Selecting among crystals that contain titanium by electronic permittivity

Among 10 crystals that contain titanium, one with an electronic permittivity of 4.917 is wanted, to within 0.090. The electronic permittivity is obtained for each candidate in turn with r2SCAN, using the unnamed plane-wave code. Earlier calculations provide the band gap of every candidate, as listed in the following table.

```json
[
  {"candidate": "SrTiO3", "structure": "R-3", "band gap (eV)": 4.1},
  {"candidate": "Ba2TiSiO6", "structure": "Fm-3m", "band gap (eV)": 2.6},
  {"candidate": "HfTiO4", "structure": "Pmc2_1", "band gap (eV)": 3.2},
  {"candidate": "MgZrTiO5", "structure": "Cmc2_1", "band gap (eV)": 3.7},
  {"candidate": "TiO2", "structure": "P4_2/mnm", "band gap (eV)": 2.2},
  {"candidate": "HfTiO4", "structure": "I4_1md", "band gap (eV)": 2.8},
  {"candidate": "SrTiO3", "structure": "R3c", "band gap (eV)": 2.5},
  {"candidate": "TiO2", "structure": "P6_222", "band gap (eV)": 3.9},
  {"candidate": "TiGeO4", "structure": "Cmmm", "band gap (eV)": 1.7},
  {"candidate": "HfTi3O8", "structure": "C222", "band gap (eV)": 2.7}
]
```

Among crystals that contain titanium, a larger band gap has mostly gone with a lower electronic permittivity in earlier results, and the choice of candidates is guided by this.

1. First, TiO2 (P6_222) is calculated, giving an electronic permittivity of 3.391.
2. The result is below the target, which points to a crystal with a smaller band gap. HfTiO4 (I4_1md), whose band gap is 2.8 eV, gives 5.571.
3. The last two results, taken on a straight line, point to a band gap of about 3.1 eV. Of those still untried, HfTiO4 (Pmc2_1) (3.2 eV) lies closest, and it gives 3.438.

The search ends here without a result. By the rule applied and the data gathered, the band gap of the wanted crystal ought to lie between 2.8 eV and 3.2 eV. No remaining candidate has a value in this window. The closest approach was 5.571, for HfTiO4 (I4_1md).